Problem: which of the 11 crystals of space group C2/m has a Young's modulus of 184.17 GPa, to within 10.00 GPa? The Young's modulus is calculated with PET-MAD-S 1.6 in UPET 0.3.1, one candidate at a time.

The candidates and their volumes per atom, as found in earlier calculations, are given in the table.

```
candidate,volume per atom (Å³)
Zr4Hf3N7,11.9
Zr2Hf3N5,11.9
Y2Al3As2,20.3
W2MoSi6,13.3
Pb7Se5S2,28.7
In2BiSbTe4,33.2
Zr2Hf2CuAu,19.9
YSc4InN6,12.1
TiNbN2,10.1
HfTi2CN2,10.5
Ti2W3,16.0
```

Earlier results for crystals of space group C2/m show that those with a larger volume per atom mostly have a lower Young's modulus. This guides the choice.

Candidate 1 is Zr4Hf3N7, with a Young's modulus of 329.50 GPa. Above target, so the next candidate has a larger volume per atom. This is Zr2Hf2CuAu, at 19.9 Å³, giving 115.50 GPa. A straight line through the last two results puts the target at a volume per atom of about 17.3 Å³. Of those left, Ti2W3 is nearest (16.0 Å³) and gives 187.38 GPa. That matches the target within the tolerance, and the search is complete after three runs.